The question here was which of the 12 crystals that contain selenium reaches an effective electron mass of 1.366 mₑ to within 0.050 mₑ. I used HSE06+D3 in VASP and calculated the candidates one after the other. Earlier calculations give the band gap for every candidate. I list them below.

| candidate | structure | band gap (eV) |
|---|---|---|
| H4SeCN2 | Pnma | 4.229 |
| Sb6Te3Se4S2 | P-1 | 1.166 |
| Bi6Te3Se4S2 | P-1 | 1.537 |
| In2TeSe | P-3m1 | 0.968 |
| InBiSe3 | R3m | 1.319 |
| In2Sb2SeS | Pm | 1.486 |
| H4SeCN2 | Pmc2_1 | 4.030 |
| GaSe | P-6m2 | 1.909 |
| SeCO | R3m | 5.303 |
| SiSe2 | CdI2 type | 1.128 |
| As2Se3 | C2/m | 1.039 |
| InSbSe | Pm | 1.415 |

Among crystals that contain selenium, a larger band gap mostly goes with a larger effective electron mass, according to earlier results. This helped me decide which candidate to try.

I started with In2Sb2SeS, which gave 0.422 mₑ.

Since the result was below the target, I moved to a larger band gap and tried H4SeCN2 (Pnma) (4.229 eV), which gave 1.365 mₑ.

So this is the crystal I was searching for, and I stopped at this point.